For Ca3Zn6BiAs3P2 (P31m), we search for the strain along [11-20] under uniaxial stress at which the uniaxial stress equals 1.482 GPa within 0.200 GPa. All runs use PBE in VASP 6.6.1. Only -1.6, -0.8, +0.8 and +1.6 % are available as settings for the runs.

The search begins at -0.8 %, which gives -0.827 GPa.

The current result is too low. We use the fact that more stretching needs more tensile stress and choose +1.6 % as the next setting. This run gives 1.581 GPa.

The result meets the target 1.482 GPa within the tolerance, and we stop here after two runs.